# Finding the pressure at which HfWMoN3 (Imm2) reaches a set mean nearest-neighbour distance

Goal: the pressure at which the mean nearest-neighbour distance of HfWMoN3 (Imm2) reaches 1.9883 Å, within 0.0007 Å. Calculations use PBEsol in the unnamed code. The available settings are 0, 2.5, 5 and 7.5 GPa. No others can be run.

Starting point: 0 GPa. Result: 1.9974 Å. Pressure usually brings the atoms closer together. The value so far is too high. So 5 GPa is tried next. It gives 1.9902 Å. The last step went the right way but not far enough. The next run is at 7.5 GPa. It gives 1.9867 Å. The search ends without a match. Settings 5 GPa and 7.5 GPa bracket the target of 1.9883 Å. Neither is close enough. 7.5 GPa comes closest, with 1.9867 Å. Interpolating between the two gives about 6.4 GPa.